The task is to find which of 10 crystals of space group Immm has a density of states near the Fermi level of 0.329 states/eV per atom, within 0.020 states/eV per atom. Single-candidate runs with HISS in the unnamed plane-wave code are used.

Each candidate is listed with its mean atomic mass, which is already known.

```json
[
  {"candidate": "PtRh2", "mean atomic mass (u)": 133.6},
  {"candidate": "TaAl2N3O", "mean atomic mass (u)": 41.8},
  {"candidate": "Nb2CuSi2", "mean atomic mass (u)": 61.1},
  {"candidate": "HfTi2C3", "mean atomic mass (u)": 51.7},
  {"candidate": "ZrTi2C3", "mean atomic mass (u)": 37.2},
  {"candidate": "Nb2NiSi2", "mean atomic mass (u)": 60.1},
  {"candidate": "Ti2TaC3", "mean atomic mass (u)": 52.1},
  {"candidate": "PtRu2", "mean atomic mass (u)": 132.4},
  {"candidate": "Nb2PtSi2", "mean atomic mass (u)": 87.4},
  {"candidate": "Au2Pt", "mean atomic mass (u)": 196.3}
]
```

For crystals of space group Immm, earlier results indicate that the density of states near the Fermi level is mostly higher when the mean atomic mass is higher. This is used to select candidates. PtRu2 is taken first. Result: 0.546 states/eV per atom. Too high. Moving to a lower mean atomic mass, Nb2CuSi2 (61.1 u) is calculated next and gives 0.332 states/eV per atom. This meets the target within the tolerance, and the search among the crystals ends here.